## Target maximum zone-centre phonon frequency without LO shift of ScFeBi2O6 (R3) and the corresponding strain along [0001] under uniaxial stress

The question is at which strain along [0001] under uniaxial stress the maximum zone-centre phonon frequency without LO shift of ScFeBi2O6 (R3) comes to 628.2 cm⁻¹, within 0.5 cm⁻¹. It was answered by calculations with PET-OMat-S using UPET 0.3.1. The settings available for the runs are limited to -1.5, -0.75, 0, +0.75 and +1.5 %.

Initially, a value of 633.8 cm⁻¹ was obtained at −0.75 %. The result exceeds the target. Since one run cannot indicate the direction, a further run was made at −1.5 %, which yielded 636.2 cm⁻¹. A straight line through the last two runs reaches the target at about +1.00 %. The nearest available setting, +0.75 %, gave 628.5 cm⁻¹. This lies within the tolerance, and the search was ended after three runs.